For InCuO2 (P6_3/mmc), the maximum zone-centre phonon frequency without LO shift is to be brought to 644.6 cm⁻¹ within 0.5 cm⁻¹ by choosing the biaxial strain in the (0001) plane. Runs use MACE-MPA-0 in MACE 0.3.16. The available settings are -3.6, -2.4, -1.2 and 0 %, and no others.

First run at 0 %: the result is 637.9 cm⁻¹. The first run used the setting at one end of the range, and its value was too low. Only settings on one side remain, so -2.4 % is next. It gives 644.7 cm⁻¹. This lies close enough to the target of 644.6 cm⁻¹, and the search stops after two runs.